We look among 11 crystals that contain nickel for one with a volume per atom of 12.25 Å³, within 0.20 Å³. The volume per atom is calculated with PBE+U in VASP, one candidate after another. The known values of the mean atomic mass for all candidates are collected in the table below.

```
candidate,mean atomic mass (u)
Nd2NiRuO6 (P2_1/c),54
KNiF4 (C2/m),29
EuDyNi2Pb (P4_2/mnm),128
Ta2V2Ni2O9 (P-3c1),48
KNiSO4 (C2/m),28
Na2ScNiF7 (Imma),26
La4TlNiO8 (Cmmm),68
Ca4Fe7Ni2O17 (P1),31
Na2MgNiF7 (Imma),24
Li5NiSi2O8 (C2),17
Ba3NiRuO7 (I4mm),57
```

Earlier results for crystals that contain nickel show that those with a higher mean atomic mass mostly have a larger volume per atom. We use this to guide the choice among the candidates.

1. Our first calculation is for Ta2V2Ni2O9, and the result is 11.37 Å³.
2. Too low. Following the rule of thumb, we move to a higher mean atomic mass and calculate Ba3NiRuO7 (57 u), which gives 14.88 Å³.
3. Drawing a straight line through the last two results, we expect the target near a mean atomic mass of 50 u. The closest remaining candidate is Nd2NiRuO6 (54 u), which yields 12.27 Å³.

This crystal therefore meets the target of 12.25 Å³ within the tolerance, and the search ends after three runs.